The target is a mean nearest-neighbour distance of 2.592 Å for SrZrFe4 (F-43m), with a tolerance of 0.006 Å. Runs with PBE in GPAW are made at different values of the pressure until it is met. The accessible settings are limited to 0, 4, 8, 12 and 16 GPa.

Starting at 0 GPa, the calculation returns 2.714 Å. Because pressure usually brings the atoms closer together, the search can respond to a value that is too high in a definite way. It continues with 4 GPa. That run gives 2.673 Å.

A linear estimate from the last two results points to about 11.9 GPa. The closest setting that can be used is 12 GPa. It yields 2.617 Å. A linear estimate based on the two most recent runs gives about 15.6 GPa. The nearest setting available is 16 GPa, and the result there is 2.596 Å. This meets the target of 2.592 Å within the tolerance. Four runs were needed in total.

Table 1 gathers the runs described in this section. Each row corresponds to one run, in the order performed.

| pressure (GPa) | mean nearest-neighbour distance (Å) |
|---|---|
| 0 | 2.714 |
| 4 | 2.673 |
| 12 | 2.617 |
| 16 | 2.596 |